**Setting pressure to reach a chosen maximum zone-centre phonon frequency without LO shift in SiGe (zinc blende)**

The aim is to find the pressure at which SiGe (zinc blende) attains a maximum zone-centre phonon frequency without LO shift of 424.45 cm⁻¹ (tolerance 1.00 cm⁻¹). Calculations with PBE in CP2K are used to answer this. The admissible settings are limited to 0, 2, 4 and 6 GPa.

The run at 0 GPa returns 397.50 cm⁻¹. An extreme setting was used for the first run, and the resulting value fell short of the target. The remaining settings all lie on one side of it. Of these, 4 GPa came next and gave 416.49 cm⁻¹. A linear estimate from the last two results places the target near 5.7 GPa. At 6 GPa, the closest setting available, the value is 424.98 cm⁻¹. The value is sufficiently close to the target of 424.45 cm⁻¹, and the search is complete after three runs.